**How to screen crystals of space group R3m for a target elastic constant C11**

Here we look for a crystal with an elastic constant C11 of 64.4 GPa, within 6.0 GPa, among 14 crystals of space group R3m. One candidate at a time is calculated with PET-OMat-S using UPET 0.3.1.

From earlier calculations we already know the volume per atom of each candidate. The table lists them.

```
candidate    volume per atom (Å³)
Mg2Cd2TeSe3                30.130
Y4CdAs4S                   32.668
Al4PN3                     12.616
Ga5AsP4                    21.428
KScTeS                     27.810
Ga3In4As7                  27.183
GeTe                       28.339
Zr2Co2BiSb                 19.513
AlIn6As3P4                 26.895
ZnBe3Se3S                  18.070
Mg2TeSe                    30.603
Ni3Ag3Sn2                  16.102
CuBiTe2                    33.393
In4SbAsP2                  29.629
```

What do earlier results for crystals of space group R3m tell us? Mostly, a larger volume per atom goes together with a lower elastic constant C11, and we will let this guide the choice.

1. First on the list is Ga5AsP4, which gives an elastic constant C11 of 142.3 GPa.
2. Because the result is too high, we choose In4SbAsP2, whose volume per atom of 29.629 Å³ is larger. Its result is 81.0 GPa.
3. From the last two results, a linear estimate points to a volume per atom of roughly 31.850 Å³. We try Y4CdAs4S, whose volume per atom of 32.668 Å³ is nearest, and obtain 53.9 GPa.
4. A straight line through the last two results puts the target at a volume per atom of about 31.491 Å³. Among the crystals left, Mg2TeSe comes nearest (30.603 Å³), and it gives 60.7 GPa.

Here we have found the crystal we wanted, after four runs.